### The band gap of Na3Sb (P6_3/mmc) as the biaxial strain in the (0001) plane is varied

In this exercise we ask at which biaxial strain in the (0001) plane the band gap of Na3Sb (P6_3/mmc) reaches 0.456 eV, within 0.005 eV. We answer the question with PBEsol calculations in VASP 6.6.1. You are limited to the settings -2, -1, 0, +1 and +2 %, and no runs can be made at values in between.

The first calculation, at +2 %, yields 0.382 eV.

Run one took an extreme setting and fell short. Settings on one side are all that is left. Trying +1 % gives 0.411 eV.

A straight line through the last two runs reaches the target at about -0.6 %. The nearest available setting is -1 %, and it gives 0.459 eV.

The result is within the accepted tolerance, so we can stop.